### Which of the crystals that contain tantalum had the formation energy we wanted

The search ran over 9 crystals that contain tantalum, looking for a formation energy of -1.9953 eV/atom within 0.1000 eV/atom. Candidates were calculated one after another with PBE in ABINIT 10.8.3. The table below gave the mean nearest-neighbour distance for every candidate, taken from earlier calculations.

| candidate | structure | mean nearest-neighbour distance (Å) |
|---|---|---|
| TaV | R-3m | 2.81 |
| TaAl | R-3m | 2.89 |
| TaPtIrW | Pmm2 | 2.77 |
| TaAl | P4/mmm | 2.83 |
| K2TaNbO6 | P4mm | 2.11 |
| TaRh2Ir | P4/mmm | 2.75 |
| Ta2W3N5 | P-6m2 | 2.20 |
| TaNbB2O8 | I-4m2 | 1.57 |
| TiTaNbAl9 | Fmm2 | 2.71 |

Earlier results for crystals that contain tantalum showed that those with a larger mean nearest-neighbour distance mostly had a higher formation energy. We used that to guide the choice.

First up was TaNbB2O8. Its formation energy was -2.6050 eV/atom.

To bring the value up, the next pick had a larger mean nearest-neighbour distance. It was K2TaNbO6, whose mean nearest-neighbour distance was 2.11 Å, and the result was -2.5782 eV/atom.

That was too low, so the next crystal had a larger mean nearest-neighbour distance. It was Ta2W3N5, with 2.20 Å, and it gave -0.5016 eV/atom.

We stopped the search without a match. Going by the rule that guided it and what we had already computed, the mean nearest-neighbour distance had to land between 2.11 Å and 2.20 Å to reach -1.9953 eV/atom. No candidate we hadn't tried yet sat in that window. Of everything we ran, K2TaNbO6 came closest, with -2.5782 eV/atom.